## Biaxial strain in the (010) plane as a control on the minimum direct gap of Li2CdSnS4 (Pmn2_1)

We search for the biaxial strain in the (010) plane that brings the minimum direct gap of Li2CdSnS4 (Pmn2_1) to 2.06 eV, with a tolerance of 0.01 eV. Each run uses revPBE in VASP. All structures had been relaxed beforehand with r2SCAN. The calculations can be set up for the following settings and no others: -1.5, 0, +1.5 and +3 %.

At 0 %, the first calculation yields 2.16 eV.
This is too high, and one run does not show which way to go. A second run at -1.5 % gives 2.20 eV.
A straight line through the last two runs reaches the target at about +3.8 %. The nearest available setting is +3 %, which gives 1.91 eV.
The target is bracketed by 0 % and +3 %. A run at +1.5 % gives 2.06 eV.
The result lies within the tolerance, and the target of 2.06 eV is met after four runs.